Question: at which share of Te replaced by S does the heat capacity at 300 K of YTlTe2 (R-3m) reach 24.73 J/(K·mol of atoms), within 0.05 J/(K·mol of atoms)? Answered by calculations with PBEsol in VASP 6.6.1. Runs can be made only at 0, 25, 50, 75 and 100 %.

First result, at 0 %, is 25.13 J/(K·mol of atoms). Since the first run already sat at an end of the range and came out too high, every remaining candidate lies on one side of it. Next: 25 %. Result: 24.87 J/(K·mol of atoms). Estimate (straight line, last two runs): 38 %. Available setting closest to it: 50 %, with 24.70 J/(K·mol of atoms). That meets the target of 24.73 J/(K·mol of atoms) within the tolerance, so no further run is needed.